A Young's modulus of 50 GPa, within 7 GPa, is the target of this search among 14 crystals of space group Pmmm. For each candidate, the Young's modulus is obtained from a separate SevenNet-0 calculation in SevenNet. Values of mean nearest-neighbour distance from earlier calculations are given for each candidate in the following table.

| candidate | mean nearest-neighbour distance (Å) |
|---|---|
| Ti2Pb2P3F3 | 2.340 |
| Fe2Ni5Pd | 2.486 |
| AlRhMo | 2.555 |
| Ti2INF2 | 2.160 |
| TaNb3O8 | 2.027 |
| MnFe2Ni5 | 2.454 |
| FeCoPt2 | 2.648 |
| BaSrHfTiO6 | 2.183 |
| Pb4Te3Se | 3.207 |
| FeCoPd2 | 2.657 |
| ZrSiGeSnO8 | 1.922 |
| ZrNbO4 | 2.074 |
| NiAgPd4Sn2 | 2.805 |
| FeCoNi2 | 2.453 |

Candidates are selected using a trend found in earlier results for crystals of space group Pmmm: those with a larger mean nearest-neighbour distance mostly have a lower Young's modulus.

For NiAgPd4Sn2, the first candidate, the calculated Young's modulus is 85 GPa. The last result exceeds the target. A candidate with a larger mean nearest-neighbour distance is therefore calculated: Pb4Te3Se (3.207 Å), which yields 53 GPa. This is within the tolerance around the target of 50 GPa, so this crystal is the one sought. The search is ended after two runs.